The thickness of a film with (010) faces needed for a set mean nearest-neighbour distance of Ni3Sn3Bi (Cm)

For Ni3Sn3Bi (Cm), find the thickness of a film with (010) faces that gives a mean nearest-neighbour distance of 2.5662 Å, within 0.0020 Å. Method r2SCAN, program unnamed. Choice of setting is restricted to 4.1, 6.1, 8.2 and 10.2 Å.

First run at 4.1 Å: 2.5312 Å. With the first run at an end of the range and its value too low, only one direction is left. Running 8.2 Å gives 2.5657 Å. This is within tolerance, and the search ends after two runs.